Using UPET and PET-OMAD-S, we look for the pressure at which the calculated elastic constant C11 of SrO (rock salt) equals 203 GPa, allowing a deviation of 5 GPa. Only 0, 3, 6, 9 and 12 GPa are available as settings for the runs, and any answer must be chosen from among them.

A first run at 9 GPa gives a value of 263 GPa.

The value lies above the target. Since one run does not show the direction, we try 6 GPa next, which gives 240 GPa.

A linear estimate from the last two runs puts the target at roughly 1.2 GPa. The nearest setting available is 0 GPa, which gives 173 GPa.

The linear estimate based on the last two runs is about 2.7 GPa. Since 3 GPa is the nearest setting we have, we run there and find 201 GPa.

This meets the target of 203 GPa within the tolerance, and the search is complete.